For Sb4Te3S3 (C2/m), the pressure that gives a lattice parameter a of 19.6267 Å, within 0.0300 Å, is sought with PBE+D3(BJ) calculations in CP2K. The search is limited to runs at 0, 1, 2 and 3 GPa.

Run one: 1 GPa, with 19.8288 Å. Because pressure usually shortens the lattice parameters, a value that is too high points to 3 GPa. That setting gives 19.4859 Å. A linear estimate from the last two runs puts the target near 2.2 GPa. The closest setting, 2 GPa, yields 19.6367 Å. That meets the target of 19.6267 Å within tolerance. The search stops here, after three runs.